# GaInN2 (P3m1): volume per atom against biaxial strain in the (10-10) plane

Search for the biaxial strain in the (10-10) plane that brings the volume per atom of GaInN2 (P3m1) to 13.78 Å³, within 0.02 Å³, using PBEsol calculations in GPAW. The available settings are 0, +0.5, +1 and +1.5 %. No runs are possible between or beyond them.

At +1.5 % the result is 13.81 Å³. +1 % next, because the value is too high and stretching a crystal usually gives it more volume. Result: 13.73 Å³. Neither +1 % nor +1.5 % is within tolerance, though the target (13.78 Å³) lies between their results and the two are neighbouring settings. The closer of the two is +1.5 %, with 13.81 Å³. By straight-line interpolation the target would be reached near +1.31 %.